For W3MoO12 (Amm2), at which strain along [010] under uniaxial stress does the transverse strain come to -0.95 % within 0.10 %? This is settled by PBE calculations in GPAW. Only -2.4, -1.2, +1.2 and +2.4 % are on offer as run settings.

First run at -1.2 %: 0.49 %. +1.2 % was chosen next because a crystal that is stretched in one direction usually shrinks across it and the last value was too high. It comes out at -0.47 %. A straight line through the last two runs reaches the target at about +2.4 %. The nearest setting available is +2.4 %, which gives -0.93 %. Inside the tolerance, so no further runs are needed. Three runs in all.